Target volume per atom for ZrHf3Se3S5 (Cm): search over biaxial strain in the (100) plane

At which biaxial strain in the (100) plane does the volume per atom of ZrHf3Se3S5 (Cm) come to 23.81 Å³, within 0.04 Å³? Calculations with r2SCAN+D3(BJ) in the unnamed code are used to answer this. Runs can be performed at -1, -0.5, 0, +0.5 and +1 %, and at no other setting.

The search starts at 0 %, with a result of 23.62 Å³. It is known that stretching a crystal usually gives it more volume. As the value was too low, the search moved to +1 %, and the result was 23.99 Å³. The linear estimate from the last two runs is about +0.51 %. The run is made at +0.5 %, the nearest available setting, and gives 23.81 Å³. The deviation from the target is within the tolerance. The search therefore ends.